Which of 16 crystals of space group I4/mmm that contain oxygen has a density of 5.53 g/cm³, within 0.10 g/cm³? We calculate the density one candidate at a time with PBE in SIESTA. The following table gives the known mean atomic mass for each candidate.

\begin{tabular}{lr}
\hline
candidate & mean atomic mass (u) \\
\hline
Li3TaO4 & 33.2 \\
Ca2RuO4 & 35.0 \\
CaLa2Cu2O6 & 49.2 \\
Li3PO4 & 14.5 \\
Sr2IrO4 & 61.6 \\
Ba2SnO4 & 65.3 \\
Sr2HfO4 & 59.7 \\
SrLa2Cu2O6 & 53.5 \\
La2MgO4 & 52.3 \\
Ca2ZnCl2O2 & 35.5 \\
Sr4Sb2O & 87.1 \\
Sr2PtS2O2 & 66.6 \\
Sr2MoO4 & 47.9 \\
BaO2 & 56.4 \\
Mg3Cd2O5 & 37.8 \\
BaLa2Cu2O6 & 58.0 \\
\hline
\end{tabular}

The search relies on earlier results for crystals of space group I4/mmm that contain oxygen, in which a higher mean atomic mass mostly comes with a higher density.

Our first calculation, for Ca2ZnCl2O2, yields a density of 3.48 g/cm³.

To bring the value up, we take Ba2SnO4, a crystal with a higher mean atomic mass of 65.3 u. The result is 6.29 g/cm³.

The linear estimate through the last two points is a mean atomic mass of 57.2 u. The nearest candidate still open is BaLa2Cu2O6, with 58.0 u. The result is 6.67 g/cm³.

BaLa2Cu2O6 does not follow the rule of thumb: its result moves away from the target. Other factors besides mean atomic mass play a part, and we keep searching. To bring the value down, we take Mg3Cd2O5, a crystal with a lower mean atomic mass of 37.8 u. The result is 5.37 g/cm³.

The result is too low, so we move to a crystal with a higher mean atomic mass: CaLa2Cu2O6, with 49.2 u. It gives 6.22 g/cm³.

We are above the target and move to a lower mean atomic mass: Sr2MoO4, at 47.9 u, yields 5.53 g/cm³.

This crystal is the one the search looks for, so it ends here.